### Adjustment of biaxial strain in the (100) plane to reach a specified mean nearest-neighbour distance for Co2PtSi6 (Immm)

This search addresses the biaxial strain in the (100) plane at which Co2PtSi6 (Immm) attains a mean nearest-neighbour distance of 2.3183 Å (tolerance 0.0020 Å), using VASP at the PBEsol level. No settings other than -2.25, -1.5, -0.75 and 0 % were available for the calculations.

The first run, at 0 %, gives 2.3239 Å. The current value was too high. Given that stretching a crystal usually moves its atoms apart, a run at −1.5 % was carried out, and 2.3037 Å was found. A linear estimate from the last two runs places the target near −0.42 %, so the closest available setting, −0.75 %, is used next and yields 2.3144 Å. No setting meets the tolerance. The neighbouring settings −0.75 % and 0 % give results either side of the target of 2.3183 Å, but neither lies close enough. The nearer is −0.75 %, with 2.3144 Å, and a straight line between the two results reaches 2.3183 Å at about −0.44 %.